## Finding the biaxial strain in the (0001) plane that gives Li2TaNbO6 (R-3) its target in-plane stress

This memo tracks a search: for Li2TaNbO6 (R-3), what biaxial strain in the (0001) plane brings the in-plane stress to 4.72 GPa within 0.50 GPa? Each run uses PBEsol in Quantum ESPRESSO. The settings available for runs are -2, -1, +1 and +2 %, and only those.

Our first run is at -1 %. It comes out at -2.53 GPa. So far the result is too low. We know that more stretching needs more tensile stress, so that points to +1 % as the next setting. It gives 2.39 GPa. The straight line through the two most recent runs hits the target around +1.9 %. At +2 %, the nearest available setting, we get 4.63 GPa. That result is within the tolerance, which wraps up the search after three runs.

The table below lists every run from this memo in the order it was carried out.

| strain (%) | in-plane stress (GPa) |
|---|---|
| -1 | -2.53 |
| 1 | 2.39 |
| 2 | 4.63 |